# Crystals that contain tin: picking one by its volume per atom

We have 14 crystals that contain tin and want one whose volume per atom is 22.096 Å³, give or take 0.600 Å³. We calculate the volume per atom for one candidate after another with PBE in VASP 6.6.1. The table gives the mean atomic mass of each candidate, which we know from the start:

```json
[
  {"candidate": "CoSnO2", "structure": "Pmmm", "mean atomic mass (u)": 52.41},
  {"candidate": "Cu6SnSb", "structure": "Pmm2", "mean atomic mass (u)": 77.72},
  {"candidate": "DyHoFeSn2", "structure": "C2/m", "mean atomic mass (u)": 124.14},
  {"candidate": "GaAgSn", "structure": "R3m", "mean atomic mass (u)": 98.77},
  {"candidate": "Cu2SnBi", "structure": "P-6m2", "mean atomic mass (u)": 113.70},
  {"candidate": "Co2Rh3Sn2P", "structure": "Pbam", "mean atomic mass (u)": 86.87},
  {"candidate": "Sn2Pb5Se2S5", "structure": "R3m", "mean atomic mass (u)": 113.69},
  {"candidate": "SrTiSnPbO6", "structure": "P4_2/mmc", "mean atomic mass (u)": 55.74},
  {"candidate": "TaGeSn2O8", "structure": "I-42m", "mean atomic mass (u)": 51.58},
  {"candidate": "SiGeSn3", "structure": "R3m", "mean atomic mass (u)": 91.37},
  {"candidate": "Dy3Co4Sn4", "structure": "Immm", "mean atomic mass (u)": 108.92},
  {"candidate": "WSn3S8", "structure": "R-3m", "mean atomic mass (u)": 66.37},
  {"candidate": "La2Pd3IrSn4", "structure": "P4mm", "mean atomic mass (u)": 126.41},
  {"candidate": "ZnIn2SnO6", "structure": "P-6m2", "mean atomic mass (u)": 50.97}
]
```

Earlier results for crystals that contain tin show that those with a higher mean atomic mass mostly have a larger volume per atom. We use that to pick which candidate to try.

First up is CoSnO2. It comes out at 12.751 Å³. The result is below the target, so we go for a higher mean atomic mass. With GaAgSn, at 98.77 u, we get 21.945 Å³. That is the one we want, so we stop the search after two runs.